The aim here is to find the biaxial strain in the (0001) plane that gives RbPb2PBr2 (P-6m2) a maximum zone-centre phonon frequency without LO shift of 198 cm⁻¹, within 2 cm⁻¹. All runs use PBE, in Quantum ESPRESSO. The available runs are limited to -2, -1, 0, +1 and +2 %.

A first run is made at 0 %. The result is 201 cm⁻¹. This is above the target. A second run, at -1 %, is needed to find the direction. It gives 208 cm⁻¹. The last step went the wrong way. The next run is at +1 %, on the other side. It gives 193 cm⁻¹. The search ends without a match. 0 % and +1 % are adjacent settings, and their results bracket 198 cm⁻¹. Neither is close enough. 0 % comes closest, at 201 cm⁻¹. Between the two, a straight line crosses 198 cm⁻¹ at about +0.4 %.